AlGaNi2 (P4/mmm): biaxial strain in the (110) plane needed for a chosen in-plane stress

The question is at which biaxial strain in the (110) plane the in-plane stress of AlGaNi2 (P4/mmm) comes to 1.9 GPa, within 0.3 GPa. It is settled by PBE calculations run in VASP. Possible settings: -2, -1, +1 and +2 % only.

The first run, at +2 %, gives 2.6 GPa. Current result too high, and more stretching needs more tensile stress, so the search moves to +1 %. Result: 1.3 GPa. No setting meets the target of 1.9 GPa. The results of +1 % and +2 %, neighbouring settings, lie on either side of it, but neither is within the tolerance. Closest is +1 %, with 1.3 GPa. A straight line between the two results reaches 1.9 GPa at about +1.5 %.